## Selection among crystals that contain scandium by formation energy

Problem: from 12 crystals that contain scandium, find a crystal with a formation energy of -0.6617 eV/atom (tolerance 0.1000 eV/atom). The formation energy is computed with PBEsol in GPAW for one candidate at a time.

The table below gives the volume per atom of every candidate, taken from earlier calculations.

```
candidate           volume per atom (Å³)
ScTaInC (P6_3mc)                    16.3
Y3ScB8 (P6/mmm)                     11.3
YScO3 (Cm)                          13.2
ScAs (rock salt)                    19.8
RbScH4 (I-4m2)                      15.6
NaScTi2O6 (P4/mmm)                  11.0
Y2ScAlN4 (P2/m)                     12.0
LaYScTl9 (P3m1)                     25.6
YScN2 (P3m1)                        15.1
ScTaSiGeO8 (I-4m2)                  10.9
SrScGa8 (C2/m)                      19.6
ScTaPb2Se6 (Fm-3m)                  25.9
```

For crystals that contain scandium, earlier results indicate that a larger volume per atom mostly goes with a higher formation energy. The search uses this relation.

1. The calculation for Y2ScAlN4, the first candidate, gives a formation energy of -1.6120 eV/atom.
2. This is too low, so a crystal with a larger volume per atom is taken next: ScTaInC, with 16.3 Å³. It gives -0.6264 eV/atom.

In total two runs were needed, and the crystal found is ScTaInC, with -0.6264 eV/atom.